Which of these 10 crystals of space group P3m1 has a transverse speed of sound of 1.014 km/s, give or take 0.100 km/s? One candidate at a time, PET-MAD-S 1.6 calculations in UPET answer that.

Here is the mean nearest-neighbour distance for each candidate, taken from earlier calculations:

| candidate | mean nearest-neighbour distance (Å) |
|---|---|
| Mg4TeSeS2 | 2.512 |
| MgZnCd2S4 | 2.432 |
| Zn2HgTe2S | 2.576 |
| CdHg2Se3 | 2.670 |
| InAuSb2 | 2.707 |
| AlIn3SbAs3 | 2.620 |
| InB3N4 | 1.603 |
| Ti3TaAl2N2 | 2.275 |
| Cd4TeSe2S | 2.639 |
| Mg2HgTe2S | 2.673 |

The choice is guided by a trend seen in earlier results for crystals of space group P3m1: a larger mean nearest-neighbour distance mostly goes with a lower transverse speed of sound.

The first candidate is InB3N4, and its transverse speed of sound comes out as 5.149 km/s.

To bring the value down, Cd4TeSe2S is next, as its mean nearest-neighbour distance is larger (2.639 Å). The result is 1.685 km/s.

With the last result too high, InAuSb2 follows (mean nearest-neighbour distance 2.707 Å, which is larger), and it gives 0.961 km/s.

Close enough: this is the crystal that was wanted.